### Search over pressure for a chosen mean nearest-neighbour distance of TaPt2Te6 (C2/m)

The question is which pressure brings the mean nearest-neighbour distance of TaPt2Te6 (C2/m) to 2.709 Å, within 0.001 Å. Each run uses rev-vdW-DF2 in VASP 6.6.1. Runs can be made at 0, 1.5, 3 and 4.5 GPa and at no other settings.

The search starts at 0 GPa and gets 2.733 Å. The current value is too high. As pressure usually brings the atoms closer together, the search steps to 1.5 GPa and obtains 2.725 Å. On a straight line through the last two points, the target lies at about 4.5 GPa. A run at the nearest setting, 4.5 GPa, gives 2.709 Å. That is close enough to 2.709 Å, within tolerance, so no further run is made.